The target is a band gap of 0.40 eV for Si (P6_3/mmc), within 0.01 eV. We calculate with PW91 in GPAW to locate the strain along [11-20] under uniaxial stress that gives it. The crystal structures stem from an earlier r2SCAN relaxation. Runs are available at 0, +0.5, +1 and +1.5 % and at no other setting.

At 0 %, the first calculation yields 0.55 eV. With the first run at an end setting already too high, the search continues in the one direction left open. It tries +0.5 % and obtains 0.48 eV. Drawing a straight line through the last two results places the target near +1.07 %. We take +1 %, the nearest setting we can use, and obtain 0.40 eV. The value is close enough to the target, so the search concludes after three runs.